Matching a wanted minimum direct gap among crystals of space group C2

Which of 12 crystals of space group C2 has a minimum direct gap of 2.0 eV, within 0.2 eV? We calculate the minimum direct gap of one candidate at a time with HSE06 in VASP 6.6.1. We take the structures as relaxed with PBE and do not relax them again.

For each candidate, the table lists the mean atomic mass, which is known beforehand.

```
candidate    mean atomic mass (u)
Al2Au2TeSe3                101.55
HfSi2O6                     36.74
YScSi2O7                    27.46
Si2CO6                      18.24
YInSi2O7                    33.81
BiSbTe3                    142.71
In2AsP                      83.88
Hf2GeO6                     58.40
SiGeO4                      27.45
LiScBi2O7                   52.90
Al2Cu2TeSe3                 68.20
TiMoBi2O8                   57.48
```

For crystals of space group C2, earlier results link the two properties in opposite directions: where the mean atomic mass is higher, the minimum direct gap is mostly smaller. That pattern steers the search. For HfSi2O6, the first candidate, the calculation returns 7.0 eV. To bring the value down, we try In2AsP, with a mean atomic mass of 83.88 u, which is higher. It returns 0.7 eV. A linear estimate from the last two results points to a mean atomic mass near 74.15 u. The closest candidate left is Al2Cu2TeSe3, at 68.20 u, which yields 2.0 eV. This is the crystal the search is after, found after three runs.